Question: at what share of Ti replaced by Hf does the maximum zone-centre vibration frequency of TiB2 (P6/mmm) reach 896.4 cm⁻¹, within 5.0 cm⁻¹? I answered this with PBEsol calculations in Quantum ESPRESSO. The setting can only take the values 0, 33.3, 66.7 and 100 %.

Starting at 0 % gives 909.3 cm⁻¹. Too high at the extreme setting means the remaining settings are all on one side. The next run uses 33.3 % and returns 894.9 cm⁻¹. This meets the target within the tolerance. Total: two runs.